Screening crystals of space group P-62c for a target shear modulus

To find a shear modulus of 32.5 GPa within 4.0 GPa among 9 crystals of space group P-62c, we calculated the candidates one at a time with PBEsol in the unnamed code. From earlier calculations, the candidates have the following values of formation energy:

| candidate | formation energy (eV/atom) |
|---|---|
| Mo3As2P | -0.4305 |
| BaGaBO3F2 | -2.8496 |
| BaScBO3F2 | -3.3434 |
| Ca3Ag3AsP2 | -0.8101 |
| Ta2NbP3 | -0.4311 |
| BaInBO3F2 | -2.7083 |
| Mo3AsP2 | -0.5888 |
| BaAlBO3F2 | -3.2211 |
| Ta2NbN3 | -1.3366 |

Earlier results for crystals of space group P-62c show that those with a higher formation energy mostly have a higher shear modulus. This helps decide which candidate to try next.

The first candidate is BaAlBO3F2, with a shear modulus of 40.4 GPa. Since that is too high, we pick BaScBO3F2, whose formation energy is lower at -3.3434 eV/atom. Its result is 32.2 GPa. This crystal is the one we were after, and the search ends.